Selecting among crystals that contain nickel by Debye temperature

Among 8 crystals that contain nickel, one is to be found whose Debye temperature equals 318 K within a tolerance of 3 K. The candidates are calculated one after another, with EAM in LAMMPS. Earlier calculations give the volume per atom of the candidates, which is tabulated below.

\begin{tabular}{lrr}
\hline
candidate & structure & volume per atom (Å³) \\
\hline
CoNi3Cu8Ag4 & P3m1 & 13.32 \\
Fe2CoNi & P4mm & 11.37 \\
Fe4Co2NiPd & Pmma & 11.96 \\
NiPd & NiAs type & 13.21 \\
Ni3Cu & Cu3Au type & 11.12 \\
FeNi2Pt & Pmma & 11.65 \\
Fe2CoNi & Cmmm & 11.37 \\
Fe2Co3Ni2Pt7 & P4mm & 12.79 \\
\hline
\end{tabular}

Earlier results for crystals that contain nickel show a tendency for a larger volume per atom to go with a lower Debye temperature, and this tendency guides the search.

The search is begun with CoNi3Cu8Ag4, for which 258 K is obtained. Since the result falls short of the target, the next candidate should have a smaller volume per atom. Fe4Co2NiPd is chosen (11.96 Å³), and 324 K is obtained. As the result is too high, Fe2Co3Ni2Pt7 is taken next, its volume per atom of 12.79 Å³ being larger. The calculation gives 276 K. On the basis of the results obtained and the rule used to guide the search, the required crystal is expected to have a volume per atom between 11.96 Å³ and 12.79 Å³. None of the candidates not yet calculated falls within this interval. The closest value found is that of Fe4Co2NiPd, 324 K, and the search is therefore ended after three runs.